Which of 9 crystals of two elements has a minimum direct gap of 0.9 eV, within 0.2 eV? This is found by calculations with HSE06 in VASP 6.6.1, one candidate at a time. Relaxation of the structures was done beforehand, with rev-vdW-DF2.

The candidates are listed below, with their known mean atomic mass.

| candidate | structure | mean atomic mass (u) |
|---|---|---|
| NiO2 | P-3m1 | 30.2 |
| WSe3 | P4/mbm | 105.2 |
| GeO | Pnma | 44.3 |
| BN | Fmm2 | 12.4 |
| GeH4 | C2/c | 15.3 |
| BN | P-6m2 | 12.4 |
| PbS | P6_3mc | 119.6 |
| MgCl2 | R-3m | 31.7 |
| BN | zinc blende | 12.4 |

Among crystals of two elements, a higher mean atomic mass has mostly been found together with a smaller minimum direct gap. The choice of candidates is guided by this.

The search begins with BN (zinc blende). It gives 10.6 eV.

This is too high. So a crystal with a higher mean atomic mass is taken next: PbS, with 119.6 u. It gives 0.8 eV.

This crystal meets the requirement. The search is finished after two runs.